To find where the density of HfCo2Si2 (I4/mmm) comes to 9.006 g/cm³, within 0.006 g/cm³, we vary the strain along [001] under uniaxial stress and calculate each setting with PET-OMAD-S in UPET 0.3.1. Each candidate setting must come from this list: 0, +0.8, +1.6 and +2.4 %.

A first calculation at 0 % yields 9.021 g/cm³. So far the result is too high, and physics points the way: stretching a crystal usually lowers its density. The search therefore tries +1.6 % and obtains 8.962 g/cm³.

The target lies between the results at 0 % and +1.6 %, so we try +0.8 % in between. It gives 8.992 g/cm³. No setting meets the target. The neighbours 0 % and +0.8 % bracket 9.006 g/cm³, but both miss it by more than the tolerance allows. Of the two, +0.8 % comes closest with 8.992 g/cm³, and a straight line between them crosses the target near +0.41 %.